Find the pressure for which the density of SrTi2SnO6 (P4/mmm) is 5.62 g/cm³, to within 0.01 g/cm³. The density comes from r2SCAN calculations in VASP. The available settings are 0, 1.5, 3 and 4.5 GPa. There are no runs at any other setting.

Starting point: 0 GPa, which gives 5.50 g/cm³.

Current value: too low. The physics says that pressure raises the density, so the next setting is 1.5 GPa, and it yields 5.54 g/cm³.

A straight line through the last two runs reaches the target at about 4.5 GPa. The nearest available setting is 4.5 GPa, which gives 5.62 g/cm³.

At 4.5 GPa the result is 5.62 g/cm³, within the tolerance. Done after three runs.